Among 15 crystals that contain palladium, one is sought whose maximum zone-centre phonon frequency without LO shift is 189.28 cm⁻¹ within 20.00 cm⁻¹. Calculations with PBE in Quantum ESPRESSO are run on one candidate after another.

For guidance, here is the known mean atomic mass of each candidate.

```
candidate     structure  mean atomic mass (u)
Pd3Sn        Cu3Au type                   109
Pd2Si      antifluorite                    80
Rb2PdCl6          Fm-3m                    54
PdIrGe           P4/nmm                   124
CaPdF6              R-3                    33
PdPt             P4/mmm                   151
Fe2CoPd          P4/mmm                    69
TiPdGe           P4/nmm                    76
HgPd             P4/mmm                   154
Cs2PdC2           P-3m1                    79
AuPdSn           I4/mmm                   141
PdPtSi     half-Heusler                   110
LiPd2As         Heusler                    74
MgPd          CsCl type                    65
BePd          CsCl type                    58
```

Earlier results for crystals that contain palladium show that those with a higher mean atomic mass mostly have a lower maximum zone-centre phonon frequency without LO shift. We use this to choose the next candidate.

1. First up is MgPd, with a maximum zone-centre phonon frequency without LO shift of 235.28 cm⁻¹.
2. The last result sits above the target. Next comes Fe2CoPd, with its higher mean atomic mass of 69 u, and it gives 255.50 cm⁻¹.
3. Fe2CoPd went the wrong way, which shows that the mean atomic mass alone does not settle it. Since the result is too high, we turn to LiPd2As, which has a higher mean atomic mass (74 u). It gives 346.96 cm⁻¹.
4. The result for LiPd2As moved away from the target, against the rule of thumb. So the mean atomic mass is not all that counts. Since the result is too high, we turn to Pd2Si, which has a higher mean atomic mass (80 u). It gives 309.71 cm⁻¹.
5. Since the result is too high, we turn to Pd3Sn, which has a higher mean atomic mass (109 u). It gives 191.90 cm⁻¹.

That fits the target of 189.28 cm⁻¹. The crystal is found after five runs.